# Which biaxial strain in the (0001) plane brings MnFeTe2 (P-3m1) to the wanted Fermi velocity

The question was at which biaxial strain in the (0001) plane the Fermi velocity of MnFeTe2 (P-3m1) reaches 3.22 ×10⁵ m/s, within 0.02 ×10⁵ m/s. I answered it with PBE calculations in GPAW. The crystal structures were relaxed with PBEsol before these calculations. The setup allows runs at -1, -0.5, 0, +0.5 and +1 %, but not at any other setting.

The first run, at 0 %, gave 3.31 ×10⁵ m/s.

Too high, but with only one run I couldn't tell which way to move. A second run at −0.5 % gave 3.23 ×10⁵ m/s.

Since that falls inside the tolerance, no further runs were needed. In total it took two runs.